## Matching a required work function within films with (11-20) faces that contain arsenic

This section searches 15 films with (11-20) faces that contain arsenic for a work function of 4.877 eV ± 0.060 eV. Calculations use PBE in VASP, one candidate at a time. Earlier calculations give the following mean nearest-neighbour distance for each candidate.

\begin{tabular}{lrrr}
\hline
candidate & crystal structure & film & mean nearest-neighbour distance (Å) \\
\hline
CoNiAs2(11-20) & P-3m1 & 5.4 Å & 2.3020 \\
B2SbAs(11-20) & R3m & 5.4 Å & 2.1032 \\
MnNiAs2(11-20) & – & 7 Å, Mn at the surface & 2.4170 \\
ZnPtAs2(11-20) & R3m & 8.2 Å & 2.4517 \\
CaAl2InAs(11-20) & P3m1 & 8.8 Å & 2.7315 \\
InBBiAs(11-20) & R3m & 6.2 Å & 2.2829 \\
AlGaBiAs(11-20) & R3m & 6.5 Å & 2.5599 \\
Ni4As2IBr(11-20) & – & 8 Å, Br at the surface & 2.3706 \\
NiAs(11-20) & NiAs type & 5.5 Å & 2.3508 \\
Al3B2As3P2(11-20) & R3m & 5.6 Å & 2.1533 \\
NiSnAs2(11-20) & R3m & 8.0 Å & 2.4568 \\
AlInSbAs(11-20) & R3m & 7.9 Å & 2.6725 \\
SrPtAs(11-20) & P6\_3/mmc & 6.5 Å & 2.6934 \\
NaSn2As2(11-20) & R-3m & 6.1 Å & 2.7376 \\
In2SbAs(11-20) & R-3m & 8.3 Å & 2.8126 \\
\hline
\end{tabular}

In earlier results for films with (11-20) faces that contain arsenic, mean nearest-neighbour distance and work function mostly move in opposite directions: a larger mean nearest-neighbour distance means a smaller work function. This informs which candidate is tried. AlGaBiAs(11-20) is calculated first. Result: 4.574 eV. Below target. A candidate with a smaller mean nearest-neighbour distance is taken: MnNiAs2(11-20), mean nearest-neighbour distance = 2.4170 Å, giving 4.743 eV. Linear estimate from the last two results: mean nearest-neighbour distance ≈ 2.3037 Å. Nearest remaining candidate: CoNiAs2(11-20) (2.3020 Å), result 4.860 eV. The crystal sought has been found, after three runs.